The question here is simple: which biaxial strain in the (0001) plane gives ZrHfAl4C5 (R3m) a density of 5.629 g/cm³, to within 0.010 g/cm³? We answer it step by step with PET-OMat-S calculations in UPET 0.3.1. Only the following settings are available for the runs: -1.5, -0.75, 0, +0.75 and +1.5 %.

Starting at 0 %, we obtain 5.498 g/cm³. At the moment the value is too low. It helps to recall that stretching a crystal usually lowers its density. Following this, we choose -1.5 %, and the result is 5.628 g/cm³. This lies within the tolerance, so the search is finished after two runs.